The question is at which pressure the density of ZrO2 (P4_2/nmc) reaches 6.20 g/cm³, within 0.02 g/cm³. We answer it with PBEsol calculations in Quantum ESPRESSO. The available runs are at 0, 2.5, 5 and 7.5 GPa only.

At 7.5 GPa the result is 6.38 g/cm³. So far the result is too high. The physics helps here: pressure raises the density. Following that, we run 5 GPa and obtain 6.31 g/cm³. From the last two runs, a straight line gives about 1.1 GPa. Closest available is 0 GPa, which gives 6.15 g/cm³. A straight line through the last two runs reaches the target at about 1.6 GPa. The nearest available setting is 2.5 GPa, and it gives 6.23 g/cm³. The target 6.20 g/cm³ falls between the results for 0 GPa and 2.5 GPa, which sit next to each other in the list of settings. Both miss the tolerance. The best we can do is 2.5 GPa, with 6.23 g/cm³. Interpolating linearly, the target would be hit at about 1.6 GPa.